# Finding the biaxial strain in the (0001) plane at which Li6In5Cd (P3m1) reaches a target density

At which biaxial strain in the (0001) plane does the density of Li6In5Cd (P3m1) come to 5.46 g/cm³, within 0.01 g/cm³? This is determined with PBEsol in VASP. The accessible settings are limited to -2.4, -1.6, -0.8 and 0 %.

Starting at −2.4 %, the result is 5.54 g/cm³. The value so far is too high. Since stretching a crystal usually lowers its density, the next setting is −0.8 %, which gives 5.38 g/cm³. From a straight line through the last two results, the target lies at about −1.60 %. We run at −1.6 %, the nearest setting available, and obtain 5.46 g/cm³. This lies within tolerance, so the search stops after three runs.